# FeCoNiPt (Pmmm): choosing the biaxial strain in the (001) plane to reach a given Fermi velocity

At what biaxial strain in the (001) plane does the Fermi velocity of FeCoNiPt (Pmmm) come to 3.277 ×10⁵ m/s, within 0.009 ×10⁵ m/s? Calculations with PBEsol in GPAW provide the answer. I could run the calculations only at the following settings: -1, 0, +1 and +2 %.

At 0 %, the first calculation yielded 3.397 ×10⁵ m/s. The result lay above the target, and with only one run the direction was unclear. A run at +1 % gave 3.338 ×10⁵ m/s.

A straight line through the last two runs reaches the target at about +2.0 %. The nearest available setting is +2 %, and it gave 3.279 ×10⁵ m/s. The result meets the target of 3.277 ×10⁵ m/s within the tolerance, which ended the search after three runs.